Searching among crystals that contain calcium for a crystal with a chosen minimum direct gap

The search covers 14 crystals that contain calcium and looks for a minimum direct gap of 1.5 eV, allowing 0.2 eV. Candidates are calculated singly with HSE06, using VASP 6.6.1. The geometries entering the workflow had already been relaxed using PBE, not the method of the property calculations. The table below gives the mean atomic mass of each candidate, which is available before the search begins.

| candidate | structure | mean atomic mass (u) |
|---|---|---|
| BaCaRe2H18 | P-3m1 | 25.82 |
| CaS | rock salt | 36.07 |
| CaHgPbSe3 | P-6 | 114.13 |
| Ca2TeSe | R-3m | 71.68 |
| SrCaZrTiO6 | F-43m | 36.28 |
| CaHgGeSe3 | P-6 | 91.70 |
| CaZrO3 | cubic perovskite | 35.86 |
| CaMg2Bi2 | P-3m1 | 101.33 |
| CaTi2PbO6 | P4/mmm | 43.90 |
| CaHgSnSe3 | P-6 | 99.38 |
| CaSc2ZrO6 | R3 | 31.72 |
| CaLa4HgSe8 | I-4 | 102.01 |
| CaGaGeH | P3m1 | 45.86 |
| SrCa2Zr3O9 | P4/mmm | 39.03 |

The choice is guided by earlier results for crystals that contain calcium, where the minimum direct gap is mostly smaller when the mean atomic mass is higher. The first calculation, for CaZrO3, yields 5.3 eV. Since the result lies above the target, a crystal with a higher mean atomic mass is taken next: CaMg2Bi2, at 101.33 u, which gives 0.9 eV. A linear estimate based on the last two results points to a mean atomic mass of about 92.40 u, so CaHgGeSe3, whose mean atomic mass of 91.70 u is nearest among those left, is calculated next. It gives 1.9 eV. From the last two points, a linear estimate suggests a mean atomic mass of roughly 95.55 u. The candidate nearest to this is CaHgSnSe3, with 99.38 u, and its result is 1.5 eV. Since the result lies within the tolerance around the target of 1.5 eV, this crystal is the one sought, and the search is complete.